Finding the biaxial strain in its plane that gives GaInSeS (single layer) the wanted mean nearest-neighbour distance

At which biaxial strain in its plane does the mean nearest-neighbour distance of GaInSeS (single layer) reach 2.507 Å, within 0.001 Å? We answered this with calculations using r2SCAN in VASP. Calculations are available only at -1, -0.5, 0, +0.5 and +1 %, so the answer is limited to these settings.

The search began at 0 %, where the value is 2.502 Å. It is known that stretching a crystal usually moves its atoms apart. As the value so far is too low, the search turned to +0.5 %, where the result was 2.507 Å. The target, 2.507 Å, is thus reached within the tolerance after two runs, and the search ends.